## The strain normal to the plane of Na3BN2 (P2_1/c) as a function of biaxial strain in the (100) plane

This section follows a search for the biaxial strain in the (100) plane at which the strain normal to the plane of Na3BN2 (P2_1/c) equals 1.089 % within 0.100 %, using PET-OMat-S in UPET 0.3.1. Runs exist for -1.6, -0.8, +0.8 and +1.6 % and for no other settings, so the question has to be answered on this grid.

Our first run is at +1.6 %. It gives -1.113 %. Our current result is too low. We know from physics that a crystal that is stretched in a plane usually gets thinner across it. This points to -0.8 % as the next setting, and the calculation gives 0.575 %. From a straight line through the two latest points, the target should lie near -1.53 %. The closest setting available, -1.6 %, yields 1.153 %. This is within the tolerance of the target, so the search ends here.